This brief seeks the biaxial strain in the (0001) plane that brings the band gap of GaIn3P4 (R3m) to 0.748 eV within 0.005 eV, using PBEsol+D3(BJ) in SIESTA. Only the following settings can be calculated: -2.4, -1.6, -0.8 and 0 %.

First run: 0.645 eV at 0 %. Because the opening run sat at an extreme of the range and fell short, the search can move in one direction only. −0.8 % is next and yields 0.687 eV. From the last two runs, a linear estimate places the target at roughly −1.96 %. The run at −1.6 %, the nearest setting, yields 0.724 eV. A straight line through the last two runs reaches the target at about −2.12 %. The nearest available setting is −2.4 %, which gives 0.748 eV. That meets the target of 0.748 eV within the tolerance, and the search stops after four runs.